Target: a density of states near the Fermi level of 1.146 states/eV per atom, within 0.030 states/eV per atom, from a pool of 11 crystals that contain molybdenum. Each run covers one candidate, using BLYP in SIESTA. Before these calculations, the crystal structures were relaxed with r2SCAN. For guidance, the known mean atomic mass of every candidate is listed here.

| candidate | mean atomic mass (u) |
|---|---|
| Ba2WMoO6 (Fm-3m) | 65.0 |
| W2Mo (Immm) | 154.5 |
| CoMo2 (I4/mcm) | 83.6 |
| Ru5Mo3 (Pmm2) | 99.2 |
| Ag2Mo (Immm) | 103.9 |
| Co5IrWMo (Amm2) | 95.8 |
| Nb2Mo2CN3 (P3m1) | 54.0 |
| TaW2MoP4 (Amm2) | 96.1 |
| WMoAs2P2 (Cm) | 81.9 |
| Ta5Mo (Cmmm) | 166.8 |
| Pt2Mo (Immm) | 162.0 |

The choice is guided by earlier results for crystals that contain molybdenum: where the mean atomic mass is higher, the density of states near the Fermi level is mostly higher as well.

1. The first candidate is CoMo2, with a density of states near the Fermi level of 1.110 states/eV per atom.
2. Below target, so we choose a higher mean atomic mass. TaW2MoP4 (96.1 u) gives 0.384 states/eV per atom.
3. The rule of thumb fails for TaW2MoP4, whose result moved away from the target. Mean atomic mass is not everything, so we keep going. With the result too low, we turn to Ta5Mo, which has a higher mean atomic mass (166.8 u). Result: 1.143 states/eV per atom.

Here the search ends, since this is the crystal that was looked for.